The aim is to find the share of In replaced by Ga at which the density of InAs (zinc blende) reaches 5.21 g/cm³, to within 0.01 g/cm³. This is determined from calculations with optB88-vdW in CP2K. Results can only be obtained for 0, 25, 50 and 100 %.

Starting at 100 %, the result is 4.98 g/cm³.

A value below the target from the first run, taken at an end of the range, leaves only one direction open. Next in that direction is 50 %, with a result of 5.14 g/cm³.

A linear estimate from the last two runs puts the target at roughly 28 %. The closest setting available is 25 %, and it gives 5.20 g/cm³.

This meets the target within the tolerance, so the search is complete after three runs.